At which biaxial strain in the (001) plane does the volume per atom of AlNi3C (Pm-3m) reach 10.70 Å³, to within 0.02 Å³? Calculations with PBE in VASP answer the question. The available runs cover -2.25, -1.5, -0.75 and 0 % and nothing in between.

At 0 %, the first calculation yields 10.74 Å³. It is known that stretching a crystal usually gives it more volume. With the current value too high, the search moves to -0.75 % and obtains 10.63 Å³. No setting reaches the target of 10.70 Å³. It lies between the results for the neighbouring settings -0.75 % and 0 %, but neither is within the tolerance. The closer of the two is 0 %, with 10.74 Å³, and a straight line between the two results meets the target at about -0.27 %.